From a set of 16 crystals that contain phosphorus, a crystal with a band gap of 2.081 eV, within 0.050 eV, is to be found by successive mBJ calculations with VASP. All calculations were carried out on structures previously relaxed with HSE06. For every candidate, the mean atomic mass is already available and is listed below.

<table>
<tr><th>candidate</th><th>structure</th><th>mean atomic mass (u)</th></tr>
<tr><td>InB4Sb4P</td><td>I-4</td><td>68</td></tr>
<tr><td>ZnBeGeSnP4</td><td>I-4</td><td>49</td></tr>
<tr><td>BP</td><td>zinc blende</td><td>21</td></tr>
<tr><td>Mg3BeGe4P8</td><td>C2</td><td>39</td></tr>
<tr><td>Al4Sb2AsP</td><td>Cm</td><td>57</td></tr>
<tr><td>Al4InSb4P</td><td>I-4</td><td>74</td></tr>
<tr><td>Cd2Si2AsP3</td><td>C2</td><td>56</td></tr>
<tr><td>BP</td><td>wurtzite</td><td>21</td></tr>
<tr><td>Na4P3C4N</td><td>Pmm2</td><td>21</td></tr>
<tr><td>ZnBeGeSnP4</td><td>Ama2</td><td>49</td></tr>
<tr><td>B2AsP</td><td>Cm</td><td>32</td></tr>
<tr><td>Cd2Ge2AsP3</td><td>C2</td><td>67</td></tr>
<tr><td>Al3GaIn6P10</td><td>C2</td><td>57</td></tr>
<tr><td>Na3PSe4</td><td>I-43m</td><td>52</td></tr>
<tr><td>B4AsP3</td><td>Cm</td><td>26</td></tr>
<tr><td>Ga4InSb4P</td><td>I-4</td><td>91</td></tr>
</table>

Among crystals that contain phosphorus, a smaller band gap has mostly been found together with a higher mean atomic mass in earlier work. The selection is guided accordingly.

1. A value of 1.733 eV is obtained for B2AsP, the first candidate.
2. Since this result is too low, a crystal with a lower mean atomic mass is selected next: BP (zinc blende), with 21 u, which gives 2.061 eV.

With this value, the target of 2.081 eV is reached, and this crystal was taken as the answer after two runs.